# Setting the band gap of KNaH4N2 (Pm) by variation of pressure

At which pressure does the band gap of KNaH4N2 (Pm) reach 3.35 eV, within 0.02 eV? This is determined by calculations with HSE06@PBE in GPAW 26.7.0. Geometries: relaxed earlier with r2SCAN. No settings other than 0, 1.5, 3 and 4.5 GPa can be run.

The first run is made at 0 GPa. Result: 3.18 eV.

The first run was made at an end of the available range and gave a value that was too low, so only settings on one side remain. 3 GPa was run next and gave 3.47 eV.

The last two runs, joined by a straight line, put the target near 1.8 GPa. At 1.5 GPa, the nearest available setting, 3.34 eV is obtained.

This meets the target of 3.35 eV within the tolerance. No further runs were made.